Exercise: which of 11 crystals of space group Fm-3m that contain antimony has an elastic constant C12 of 26.64 GPa, within 2.00 GPa? The elastic constant C12 is calculated one candidate at a time with PET-OMAD-S in UPET 0.3.1.

For each candidate, the volume per atom from earlier calculations is:

| candidate | volume per atom (Å³) |
|---|---|
| Sr6BiSbN2 | 27.32 |
| K2TaSbO6 | 12.61 |
| Rb2NbSbO6 | 13.07 |
| Hg3Sb | 24.00 |
| Li3Sb | 17.04 |
| Ba2SbPS6 | 22.80 |
| Ba2LaSbS6 | 27.21 |
| In3Sb | 26.11 |
| Na3Sb | 25.86 |
| K3Sb | 36.80 |
| NaSbF6 | 18.79 |

Earlier results for crystals of space group Fm-3m that contain antimony show that those with a larger volume per atom mostly have a lower elastic constant C12. This guides the choice of the next candidate.

For Hg3Sb, the first candidate, the calculation gives 52.14 GPa.

The result exceeds the target. We therefore choose Sr6BiSbN2, whose volume per atom is larger (27.32 Å³), and obtain 20.45 GPa.

Linear estimate from the last two points: a volume per atom of about 26.67 Å³. The closest remaining candidate is Ba2LaSbS6, at 27.21 Å³, which gives 27.56 GPa.

The search therefore ends with this crystal.